**Search for a target mean nearest-neighbour distance among crystals that contain titanium**

For 11 crystals that contain titanium, the question is which one reaches a mean nearest-neighbour distance of 2.6443 Å within 0.0300 Å. One candidate after another is calculated with revPBE, using SIESTA.

Known values of the mean atomic mass for all candidates appear in the table below.

```
candidate   structure  mean atomic mass (u)
TiVGe4           F222                    65
BaSrZrTiO6       Pmmm                    46
TiO2             Pbcn                    27
Ba2TiSnO6      P4/mmm                    54
Ti2SnPbO6      P4/mmm                    52
HfTiSi2Ge2       F222                    71
Ba2HfTiO6      P4/mmm                    60
BaTi2PbO6        Imm2                    54
TiO2           P6_222                    27
TiGeO4          F-43m                    31
Ba2Ti3PbO9       P3m1                    51
```

Previous results show a trend within crystals that contain titanium: a higher mean atomic mass mostly goes with a larger mean nearest-neighbour distance. The search uses this to choose.

1. As a starting point, Ba2HfTiO6 is calculated, giving a mean nearest-neighbour distance of 2.2119 Å.
2. Too low a result leads to HfTiSi2Ge2, a candidate with a higher mean atomic mass (71 u). The calculation gives 2.6706 Å.

The result matches the target of 2.6443 Å within the tolerance, so this is the crystal that was looked for.